# Screening crystals that contain copper for a target density

Among 12 crystals that contain copper, the aim is a density of 7.00 g/cm³ within 0.20 g/cm³. Candidates are calculated one after another with PBEsol in GPAW. For each candidate, the table gives the known mean atomic mass.

```
candidate   structure  mean atomic mass (u)
Cu3AsP           Pmm2                  59.3
Al2NiCu          P3m1                  44.1
InCu2Ag        P4/mmm                  87.4
Ba2CuTeO6      I4/mmm                  56.2
CuAgRu2          P2/m                  93.4
Al2CuAgS4         I-4                  44.2
AlNiCu           Imm2                  49.7
CuAgSn2         P-3m1                 102.2
CuHg2Bi       Heusler                 168.4
Cs2CuBiBr6      Fm-3m                 101.8
In5Cu2Sn         P4mm                 102.5
Mn2Cu3         I4/mmm                  60.1
```

For crystals that contain copper, earlier results point to a trend: a higher mean atomic mass mostly comes with a higher density. The choice of candidates follows it.

A first calculation, for CuAgRu2, yields a density of 11.29 g/cm³. Since the result is too high, the next candidate has a lower mean atomic mass. Al2NiCu, with 44.1 u, gives 5.56 g/cm³. The last two results, joined by a straight line, point to a mean atomic mass of about 56.5 u. Taking Ba2CuTeO6 (56.2 u), the closest remaining, gives 7.00 g/cm³. The target of 7.00 g/cm³ is met within the tolerance by this crystal, and no further candidates are needed.